We want the pressure at which the Fermi velocity of InFeCo2 (Heusler) reaches 5.839 ×10⁵ m/s, within 0.020 ×10⁵ m/s, and we find it with PBEsol calculations in GPAW. The settings we can actually compute are 0, 3, 6 and 9 GPa, and that is the full list.

We start at 0 GPa and get 5.556 ×10⁵ m/s. Starting at an end of the range, we get a value that is too low. That leaves one direction to search in. 3 GPa comes next and gives 5.722 ×10⁵ m/s. If we draw a straight line through the last two points, it reaches the target near 5.1 GPa. We run the closest available setting, 6 GPa, and get 5.840 ×10⁵ m/s. That falls inside the tolerance around the target, and we are done after three runs.